Looking through gallium-doped crystals for a set value of maximum gap near the Fermi level

Runs with PBEsol in VASP are made on 11 gallium-doped crystals, one candidate at a time, to find one with a maximum gap near the Fermi level of 0.543 eV to within 0.100 eV.

The table below gives the change in volume per atom of every candidate, taken from earlier calculations.

\begin{tabular}{lrrr}
\hline
candidate & crystal structure & defect & change in volume (\%) \\
\hline
AlInAg2Se4 & I-4 & Ga-doped, cell of 32 atoms & 0.13 \\
ZnCd2Te3 & P3m1 & Ga-doped, cell of 24 atoms & -0.22 \\
BSb & zinc blende & Ga-doped, cell of 54 atoms & 1.91 \\
ScAlN2 & C2/m & Ga-doped, +1\% biaxial strain in the (001) plane, cell of 32 atoms & 0.33 \\
C & I4\_1/amd & Ga-doped, −1\% biaxial strain in the (001) plane, cell of 32 atoms & 2.88 \\
Si2N2O & Cmc2\_1 & Ga-doped, cell of 30 atoms & 2.48 \\
MgZnO2 & R-3m & Ga-doped, cell of 32 atoms & 1.52 \\
SiGeO4 & P-42\_1m & Ga-doped, cell of 24 atoms & 1.03 \\
Ge2SnN4 & R3m & Ga-doped, cell of 28 atoms & 0.55 \\
Mg3CdO4 & P-4m2 & Ga-doped, cell of 32 atoms & 0.37 \\
Mg4Si2GeSnN8 & P1 & Ga-doped, cell of 32 atoms & 1.76 \\
\hline
\end{tabular}

For gallium-doped crystals, earlier data show a larger maximum gap near the Fermi level mostly accompanying a larger change in volume per atom. That trend informs which candidate comes next.

A first run on Ga-doped Mg3CdO4 returns a maximum gap near the Fermi level of 1.450 eV. Too high. Moving to a smaller change in volume per atom, we try Ga-doped ZnCd2Te3 (-0.22 %), which gives 0.478 eV. This crystal meets the target of 0.543 eV, so no further candidates need checking.